I looked for the biaxial strain in the (0001) plane that gives GeSn (P3m1) a density of 5.38 g/cm³, allowing 0.02 g/cm³ either way. The calculations use PET-OMAD-S in UPET. The available runs cover -2, -1, 0, +1 and +2 % and nothing in between.

At 0 % the result is 5.55 g/cm³. With the value too high, I used what is known from physics: stretching a crystal usually lowers its density. That pointed me to +1 %, and the run gave 5.48 g/cm³. The linear estimate from the last two points is +2.4 %. I take +2 % as the nearest available setting. It gives 5.39 g/cm³. So the answer is +2 %, where the value is 5.39 g/cm³, close enough to 5.38 g/cm³. I needed three runs.